For ReO3 (ReO3 type), we want to find the pressure at which the density comes to 7.395 g/cm³, within 0.030 g/cm³. We answer this with calculations using optB88-vdW in CP2K. Before we look for an answer, keep in mind that calculations can only be run at a fixed set of settings, namely 0, 5, 10 and 15 GPa.

Our first calculation is at 0 GPa, and the result is 7.310 g/cm³. Let us use what we know from physics. The current value is too low, and pressure raises the density. That points us toward 10 GPa, and the calculation gives 7.589 g/cm³. A linear estimate from the last two runs puts the target at about 3.0 GPa. The nearest setting we can use is 5 GPa, which gives 7.454 g/cm³. Between 0 GPa and 5 GPa there is no further setting to try, and the target of 7.395 g/cm³ falls between their results. Since neither lies within the tolerance, no setting matches. Of the two, 5 GPa comes closest, giving 7.454 g/cm³. Joining the two results by a straight line, we would reach the target at about 3.0 GPa.